### Finding the number of layers that gives PbI2 (Cmce) a chosen band gap

Our task is to find the number of layers for which the band gap of PbI2 (Cmce) comes to 2.942 eV, allowing a deviation of 0.020 eV. The calculations are done with HSE06@PBE in GPAW. The structures themselves come from an earlier relaxation with rev-vdW-DF2, not from the method used for the properties. Only a fixed set of settings is available for the runs, namely 1, 2, 3 and 4 layers.

To start, we try 2 layers, which gives 3.067 eV. The result lies above the target, but from a single run the right direction is unknown. A run at 1 layer gives 3.255 eV.

That moved us away from the target. We therefore go to the other side, to 3 layers, and get 2.976 eV. We are closer but not there yet. Continuing in the same direction to 4 layers, we find 2.931 eV. The value is within the tolerance, which completes the search after four runs.